The task is to find the biaxial strain in the (0001) plane at which Al2Cu3Ag3 (R-3m) has a mean nearest-neighbour distance of 2.52 Å, to within 0.01 Å. The calculations use PBEsol in VASP 6.6.1. The available settings are -3.6, -2.4, -1.2 and 0 %, and no others can be used for a run.

We begin with 0 %, which gives 2.58 Å. The current value is too high, and since stretching a crystal usually moves its atoms apart, we choose -2.4 % for the next run. It yields 2.54 Å. A linear estimate from the last two runs puts the target near -3.6 %. We run at -3.6 %, the closest available setting, and get 2.52 Å. The target is met at -3.6 %, where the result is 2.52 Å. In all we needed three runs.